Using LDA in VASP, we search for the biaxial strain in the (001) plane at which the in-plane stress of Ba4Zr3HfO12 (Im-3m) equals 7.6 GPa within 0.8 GPa. In this exercise, calculations are limited to -2, -1, +1 and +2 %.

At -2 %, the first calculation gives -8.9 GPa. We move to +1 %, since the value so far is too low and more stretching needs more tensile stress. This run gives 3.8 GPa. The linear estimate from the last two runs is about +1.9 %. Of the available settings, +2 % is nearest. It gives 7.2 GPa. That meets the target of 7.6 GPa within the tolerance, and the search ends.

Here are all of these runs together, in the order we carried them out.

```
strain (%)  in-plane stress (GPa)
-2                           -8.9
1                             3.8
2                             7.2
```